For GeI2 (single layer), we look for the share of I replaced by Br that gives an ionisation energy of 6.9 eV within 0.1 eV. The ionisation energy is calculated with HSE06, using VASP. The crystal structures were relaxed beforehand with a different method, PBEsol. The available settings are 0, 50, 75 and 100 %. Values between them cannot be run.

Starting at 0 %, the calculation gives 6.2 eV. The result of the first run, made at the edge of the range of settings, was below the target. This leaves settings on one side only. Of these, 50 % is run next, with the result 6.4 eV.

That was a step in the right direction, though not far enough. At 75 %, further on, the result is 6.6 eV. The direction was right, but the step was too small. A run at 100 %, further in the same direction, gives 6.9 eV. This lies within the tolerance around the target, and the search is complete after four runs.

The following table summarizes every run above, listed in the sequence in which it was done.

```
share replaced (%)  ionisation energy (eV)
0                                      6.2
50                                     6.4
75                                     6.6
100                                    6.9
```